Finding the pressure that gives HfWTeS3 (P3m1) a target lattice parameter c

I look for the pressure at which the lattice parameter c of HfWTeS3 (P3m1) comes to 12.4121 Å, within 0.0200 Å, using r2SCAN+D3(BJ) in VASP. I can give results for 0, 0.5, 1, 1.5 and 2 GPa only, since these are the settings at which runs are possible.

The run at 2 GPa comes first and gives 12.0846 Å. Because pressure usually shortens the lattice parameters and the current value is too low, the next setting to try is 1.5 GPa. It gives 12.1512 Å. A straight line through the last two runs reaches the target at about −0.46 GPa. The nearest available setting is 0 GPa, which gives 12.4221 Å. With this, the search is done. The result is within the tolerance, and it took three runs.

The table below lists all runs described above, in the order I made them.

\begin{tabular}{lr}
\hline
pressure (GPa) & c (Å) \\
\hline
2 & 12.0846 \\
1.5 & 12.1512 \\
0 & 12.4221 \\
\hline
\end{tabular}